## Screening elemental crystals by entropy at 298 K

We search 16 elemental crystals for one with an entropy at 298 K of 66.1 J/(K·mol of atoms) within 0.9 J/(K·mol of atoms), calculating the entropy at 298 K with r2SCAN in VASP for one candidate at a time.

The following table gives the mean nearest-neighbour distance of each candidate as obtained in earlier calculations.

| candidate | mean nearest-neighbour distance (Å) |
|---|---|
| Os (hcp) | 2.68 |
| Ge (diamond) | 2.46 |
| Mn (fcc) | 2.45 |
| Cu (P6_3/mmc) | 2.53 |
| Re (hcp) | 2.74 |
| Pb (fcc) | 3.53 |
| Sc (hcp) | 3.23 |
| V (bcc) | 2.59 |
| Ti (hcp) | 2.87 |
| Cr (bcc) | 2.44 |
| Cu (fcc) | 2.53 |
| Au (fcc) | 2.92 |
| Ge (P4_32_12) | 2.49 |
| Nb (bcc) | 2.87 |
| Nb (Fd-3m) | 2.86 |
| Ru (hcp) | 2.64 |

Among elemental crystals, a larger mean nearest-neighbour distance mostly goes with a higher entropy at 298 K in earlier results. We use this trend to choose the next candidate. For Cu (fcc), the first candidate, we obtain an entropy at 298 K of 31.7 J/(K·mol of atoms). Being below the target, this points to a crystal with a larger mean nearest-neighbour distance, and Pb, at 3.53 Å, yields 66.2 J/(K·mol of atoms). The result identifies this crystal as the one sought.